For Sr2TiSnO6 (Fm-3m), runs with SevenNet-l3i5 in SevenNet search for the biaxial strain in the (001) plane that brings the mean nearest-neighbour distance to 2.136 Å, within 0.002 Å. Sampling is restricted to -2, -1, 0, +1 and +2 %, with nothing in between.

With 0 % as the starting point, the value is 2.152 Å.

The value so far is too high. Since stretching a crystal usually moves its atoms apart, the next run moves to -1 %, which gives 2.137 Å.

The target of 2.136 Å is met within the tolerance, and the search is complete after two runs.